Using PBEsol in VASP, the bulk modulus of 8 crystals with the rock-salt structure that contain hydrogen is calculated one at a time until one comes to 240.2 GPa, within 8.0 GPa.

Here is the volume per atom of each candidate, as known from earlier calculations:

| candidate | volume per atom (Å³) |
|---|---|
| RbH | 26.028 |
| CoH | 6.069 |
| LiH | 7.839 |
| NiH | 6.180 |
| CuH | 7.011 |
| CsH | 30.683 |
| NaH | 13.755 |
| KH | 22.000 |

For crystals with the rock-salt structure that contain hydrogen, earlier results suggest that the volume per atom and the bulk modulus mostly move in opposite directions: a larger volume per atom tends to mean a lower bulk modulus. I chose the candidates with this in mind.

Starting with RbH, the result was 12.5 GPa.

Since the result is below the target, I moved to a smaller volume per atom and took CoH (6.069 Å³), which gave 238.2 GPa.

Since that is close enough to 240.2 GPa, this crystal is the one the search was meant to find, and the search ends after two runs.